Sought here is the pressure that gives TaAlGe2O6 (Fm-3m) a lattice parameter a of 7.73 Å within 0.01 Å. The values come from PET-OMat-S in UPET. Runs are possible only at 0, 2, 4, 6 and 8 GPa.

Starting at 6 GPa yields 7.65 Å. So far the result is too low. Because pressure usually shortens the lattice parameters, the search turns to 4 GPa. The run there gives 7.68 Å. By a linear estimate, the target lies at about 0.7 GPa. Running at the nearest setting, 0 GPa, yields 7.73 Å. The target of 7.73 Å is met within the tolerance, and the search is complete after three runs.